We want the pressure at which Na2Cd3Te4 (P-43m) has a mean nearest-neighbour distance of 2.895 Å. A tolerance of 0.002 Å is allowed. The runs use rSCAN in VASP. Only 0, 0.5, 1 and 1.5 GPa can be used as settings.

First run: 0 GPa. Result: 2.919 Å. We try 0.5 GPa next, because the value is too high and pressure usually brings the atoms closer together. The run gives 2.907 Å. The linear estimate from the last two runs is about 1.00 GPa. We take 1 GPa, the closest available setting. The result is 2.896 Å. This meets the target of 2.895 Å. The search took three runs.